The task is to find the biaxial strain in the (100) plane at which Co2RhRu (C2/m) has a density of states near the Fermi level of 1.50 states/eV per atom, allowing a deviation of 0.01 states/eV per atom. To do so, we perform calculations with PBE in VASP. The available settings are limited to -1, 0, +1 and +2 %, and the answer must be sought among these.

Our starting point is 0 %, which gives 1.53 states/eV per atom. We are above the target, and from one result we cannot yet tell the direction. We therefore calculate at −1 % as well, with the result 1.50 states/eV per atom. With this result the target is met within the tolerance. In total the search required two runs.